### Searching over the biaxial strain in the (001) plane for a target mean nearest-neighbour distance in BaTiO3 (cubic perovskite)

For BaTiO3 (cubic perovskite), which biaxial strain in the (001) plane gives a mean nearest-neighbour distance of 2.184 Å, to within 0.001 Å? Calculations with PET-OMat-S, run in UPET, will tell us. Calculations can only be run at the following settings: -1.2, 0, +1.2 and +2.4 %.

At +2.4 %, the first calculation gives 2.192 Å. Our value is too high. It is known that stretching a crystal usually moves its atoms apart, so the search continues with +1.2 %. This gives 2.188 Å. A linear estimate from the last two runs puts the target at about 0.0 %. The nearest setting we can use is 0 %, giving 2.184 Å. The target of 2.184 Å is met within the tolerance, and the search ends here.